There are 11 crystals that contain lanthanum to choose from. We want one with a mean nearest-neighbour distance of 3.09 Å, give or take 0.04 Å. Each candidate is calculated in turn with r2SCAN in GPAW 26.7.0.

For each candidate, the table shows its known mean atomic mass.

\begin{tabular}{lrr}
\hline
candidate & structure & mean atomic mass (u) \\
\hline
LaCuO3 & cubic perovskite & 50.09 \\
La2In8Ir & P4/mmm & 126.24 \\
LaAgO3 & cubic perovskite & 58.96 \\
La2O3 & P-3m1 & 65.16 \\
LaCd2 & P6/mmm & 121.24 \\
NaLaPb2O6 & I-42m & 67.23 \\
Ba2LaPO6 & Fm-3m & 54.05 \\
LaLuSc2O6 & P-3m1 & 49.98 \\
LaPb2 & P6/mmm & 184.44 \\
LaNiO3 & R-3c & 49.12 \\
LaRh3B2 & P6/mmm & 78.21 \\
\hline
\end{tabular}

A rule of thumb guides the next pick. In earlier results for crystals that contain lanthanum, those with a higher mean atomic mass mostly have a larger mean nearest-neighbour distance.

We start with LaRh3B2. The result is 2.39 Å. To bring the value up, we need a higher mean atomic mass. La2In8Ir has 126.24 u and gives 3.07 Å. That matches the target of 3.09 Å. The search ends here, after two runs.